Using r2SCAN in the unnamed code, I searched for the strain along [1-100] under uniaxial stress at which the calculated volume per atom of SiGe (wurtzite) equals 21.001 Å³ to within 0.030 Å³. Calculations can be carried out only at the following settings: -2, -1, 0, +1 and +2 %.

I started the search at 0 %, which gave 21.299 Å³. The value obtained so far was too high. Since stretching a crystal usually gives it more volume, I chose -2 % as the next setting, which gave 21.019 Å³. This is close enough to 21.001 Å³ to fall within the tolerance, so no further runs were needed.